For Sc3Al3Ga5BN12 (P31m), we look for the biaxial strain in the (10-10) plane that brings the volume per atom to 11.330 Å³, allowing a tolerance of 0.020 Å³. Each run is a PET-MAD-S 1.6 calculation in UPET. Keep in mind that runs are possible at -3, -2, -1 and 0 % and at no other settings.

Our starting point is -3 %. There the result is 10.931 Å³. We know that stretching a crystal usually gives it more volume. With the current value too low, this points to -1 % as the next setting, and the run there gives 11.185 Å³. Fitting a straight line to the last two points, we expect the target at roughly +0.1 %. The closest available choice, 0 %, yields 11.325 Å³. With this, the target of 11.330 Å³ is met within the tolerance, and we stop.

For reference, here are all of these runs again, in the order in which they were made.

| strain (%) | volume per atom (Å³) |
|---|---|
| -3 | 10.931 |
| -1 | 11.185 |
| 0 | 11.325 |